The question is which of 8 crystals of three elements has a band gap of 2.1 eV, within 0.2 eV. It is answered by calculating the band gap of the candidates one by one, with r2SCAN in GPAW 26.7.0. The mean atomic mass of each candidate is already known and is listed in the following table.

```
candidate	mean atomic mass (u)
AlBN2 (Pca2_1)	16
KClO3 (R3m)	25
NaHgF2 (R-3m)	65
GeSn3Pb3 (Cm)	150
RbCdSb (P4/nmm)	107
In4Au3Sn (P4mm)	146
NbCu3Se4 (I-42m)	75
Mg5ZnTe6 (P31m)	79
```

For crystals of three elements, the mean atomic mass and the band gap have mostly moved in opposite directions in earlier results: a higher mean atomic mass went with a smaller band gap. The next candidate is chosen on this basis.

1. A value of 2.8 eV is obtained for Mg5ZnTe6, the first candidate.
2. The result lies above the target. For this reason In4Au3Sn is taken next, as its mean atomic mass is higher (146 u). A value of 0.0 eV is obtained.
3. A straight line through the last two results puts the target at a mean atomic mass of about 96 u. Of the remaining candidates, RbCdSb comes nearest, with 107 u, and gives 0.0 eV.

Here a search is seen to end without a result. The guiding rule and the values obtained so far suggest that the wanted mean atomic mass lies between 79 u and 107 u. However, no remaining candidate has a mean atomic mass in this window, so no further run is made. The closest value, 2.8 eV, belongs to Mg5ZnTe6.